Goal: among 14 crystals that contain tantalum, one with a density of 11.2 g/cm³, within 0.3 g/cm³. Candidates run one by one with TPSS in VASP.

The candidates, with mean atomic mass as already known:

\begin{tabular}{lr}
\hline
candidate & mean atomic mass (u) \\
\hline
TaNbVN3 (P3) & 61 \\
TaMoN (P4/nmm) & 97 \\
TaNbCN (P-6m2) & 75 \\
Ta2WN3 (P-6) & 98 \\
Ba2TaSbO6 (Fm-3m) & 67 \\
TaNb3 (Pm-3n) & 115 \\
TaCu3S4 (P-43m) & 62 \\
TaN (WC type) & 97 \\
TaCo2Ir (P4/mmm) & 123 \\
TiTaN (P4/nmm) & 81 \\
TaNb2CN2 (P-3m1) & 68 \\
TaRu (CsCl type) & 141 \\
Ta2NbN3 (P-6) & 83 \\
TaCrN (P4/nmm) & 82 \\
\hline
\end{tabular}

Earlier results for crystals that contain tantalum show that those with a higher mean atomic mass mostly have a higher density. This guides the choice.

TaNbVN3 first: 9.2 g/cm³.

That is too low, so the next candidate has a higher mean atomic mass: TaNbCN, with 75 u. It gives 11.1 g/cm³.

That meets the target. The search ends with this crystal after two runs.